The search concerns Si3Ge3N8 (C2) and asks which biaxial strain in the (010) plane brings its density to 4.690 g/cm³, within 0.010 g/cm³. The answer is obtained from PET-OMat-S calculations in UPET. Calculations are available only at -2.4, -1.2, 0, +1.2 and +2.4 %.

The first run, at 0 %, gives 4.604 g/cm³. So far the result is too low. It is known that stretching a crystal usually lowers its density. The search therefore moves to -2.4 %, and the result there is 4.713 g/cm³. As the target falls between the values obtained at -2.4 % and 0 %, an intermediate run is made at -1.2 %. The result is 4.659 g/cm³. Between the neighbouring settings -2.4 % and -1.2 % the result passes through 4.690 g/cm³, but neither setting gives a value within the tolerance. The closest result, 4.713 g/cm³, belongs to -2.4 %. A linear estimate places the target at about -1.9 %.

All runs are listed in the following table in the order of their execution.

| strain (%) | density (g/cm³) |
|---|---|
| 0 | 4.604 |
| -2.4 | 4.713 |
| -1.2 | 4.659 |